# Which of the films that contain aluminium has the ionisation energy I want?

The aim is a crystal with an ionisation energy of 5.430 eV, within 0.070 eV, chosen from 12 films that contain aluminium. Candidates are calculated one by one with HSE06@PBE in GPAW. I should add that the structures themselves were relaxed earlier with PBEsol, not with the method used for these values. Earlier calculations give me the band gap for each candidate, as follows.

```
candidate        crystal structure                   film  band gap (eV)
Al5As3P2(100)                 Imm2                  7.9 Å           1.95
Al2In2BAs5(010)                 Cm                  6.0 Å           0.82
LiAlF4(110)                      –  9 Å, F at the surface           8.91
AlGa2As2P(010)                Imm2                 11.9 Å           1.57
Al5As4P(010)                    Cm                  8.0 Å           1.84
Al3AsP2(11-20)                P3m1                  7.8 Å           1.96
Al2InP3(100)                 I-4m2                  4.0 Å           2.61
Al4GaP5(100)                  Imm2                  5.8 Å           1.05
LiAlO2(11-20)                 R-3m                 14.0 Å           5.25
GaAlP2(11-20)                    –  8 Å, P at the surface           2.01
Al2CS(11-20)                  P3m1                  6.9 Å           2.43
InAlN2(11-20)                  R3m                  5.0 Å           1.57
```

I rely on a pattern seen earlier for films that contain aluminium: those with a larger band gap mostly show a higher ionisation energy.

1. The first candidate is LiAlO2(11-20). It gives 7.137 eV.
2. That is too high, so I turn to a crystal with a smaller band gap: Al2InP3(100), at 2.61 eV. It gives 6.087 eV.
3. From a linear estimate based on the last two results, the target should lie near a band gap of 0.96 eV. The closest remaining candidate is Al4GaP5(100) (1.05 eV). It gives 6.033 eV.
4. The result is too high. The next candidate should have a smaller band gap, so I take Al2In2BAs5(010), with 0.82 eV, and obtain 5.425 eV.

This is near enough to 5.430 eV, and I take this crystal as the one sought.